Calculations with PBEsol, done in GPAW 26.7.0, are used to find the pressure at which the volume per atom of GeBi2Te2S2 (I-4m2) comes to 24.091 Å³, within a tolerance of 0.200 Å³. For reference, the available settings are 0, 2, 4, 6 and 8 GPa, and no others.

Starting at 2 GPa, the calculation gives 26.136 Å³. The value so far is too high. Since pressure lowers the volume per atom, the next run moves to 6 GPa, which gives 24.611 Å³. A linear estimate from the last two runs puts the target near 7.4 GPa. The closest setting that can be used is 8 GPa, and it gives 23.993 Å³. The result meets the target within the tolerance, which ends the search after three runs.